**A search of crystals that contain germanium for a given minimum direct gap**

Among 16 crystals that contain germanium, one with a minimum direct gap of 4.33 eV, within 0.20 eV, is sought. Calculations use LAK in VASP, one candidate per run. All structures had been relaxed with PBEsol before these calculations. The candidates, with their known mean atomic mass:

```
candidate      structure  mean atomic mass (u)
Si4GeSnO12            C2                  27.5
Si3Ge3PbC             Cm                  65.2
Zr2SiGeO8           Cmm2                  34.3
Cs2Ge2I3Br3           Cm                 103.1
Si5Ge2C3              C2                  32.2
HgGeSe2           Pmn2_1                 107.8
Hf2SiGeO8           Cmm2                  48.8
Si3Ge2Sn            P3m1                  58.0
Ti2GeO6             C222                  29.4
Ag2GeS3           Cmc2_1                  64.1
SiGe         zinc blende                  50.4
HfGeO4             I-4m2                  52.5
Hf2SiGeO8            I-4                  48.8
Si5Ge6Sn              C2                  57.9
MgGePN              P3m1                  35.5
HfIn2GeO7             Cm                  53.9
```

The choice is guided by earlier results for crystals that contain germanium: where the mean atomic mass is higher, the minimum direct gap is mostly smaller. First run: Si5Ge6Sn, giving 1.11 eV. The value is too low. Si4GeSnO12, whose mean atomic mass is lower at 27.5 u, gives 4.63 eV. Estimating linearly, the target corresponds to a mean atomic mass of about 30.1 u. Ti2GeO6, at 29.4 u, is run next and gives 4.45 eV. The target is met within the tolerance, and this crystal ends the search.